Exercise: the volume per atom of As4TeSeS4 (Imm2) as a function of the strain along [100] under uniaxial stress

For As4TeSeS4 (Imm2), we look for the strain along [100] under uniaxial stress at which the volume per atom comes to 27.03 Å³, allowing a deviation of 0.08 Å³. Each run uses rev-vdW-DF2 in Quantum ESPRESSO. Calculations are available only at the following settings: -3, -1.5, 0, +1.5 and +3 %.

The first run, at 0 %, gives 26.85 Å³.

The value so far is too low. Because stretching a crystal usually gives it more volume, the next setting should lie on the side this indicates, so we try +1.5 %. It gives 27.26 Å³. The settings 0 % and +1.5 % are neighbours, and the target of 27.03 Å³ lies between their results, yet neither result is close enough. The nearer one is 0 %, with 26.85 Å³. A straight line between the two results reaches the target at about +0.7 %.